# Screening crystals with the rock-salt structure that contain arsenic for a given elastic constant C12

Which of 8 crystals with the rock-salt structure that contain arsenic has an elastic constant C12 of 33.0 GPa, within 0.7 GPa? The elastic constant C12 is calculated for one candidate at a time, with PBE in VASP. For each candidate, the volume per atom was calculated earlier. These values appear below.

| candidate | volume per atom (Å³) |
|---|---|
| AlAs | 18.652 |
| LaAs | 29.682 |
| AsS | 19.272 |
| ScAs | 20.667 |
| SnAs | 24.458 |
| YAs | 24.729 |
| HfAs | 19.893 |
| AsSe | 21.873 |

Earlier results for crystals with the rock-salt structure that contain arsenic show that those with a larger volume per atom mostly have a lower elastic constant C12. This trend guided the choice of candidates.

The search begins with LaAs, which gives 23.1 GPa.

The result is too low. The next crystal, YAs, has a smaller volume per atom of 24.729 Å³. It yields 25.1 GPa.

This falls short of the target. ScAs is chosen next, since its volume per atom of 20.667 Å³ is smaller. The result is 32.8 GPa.

The crystal meets the condition. The search took three runs.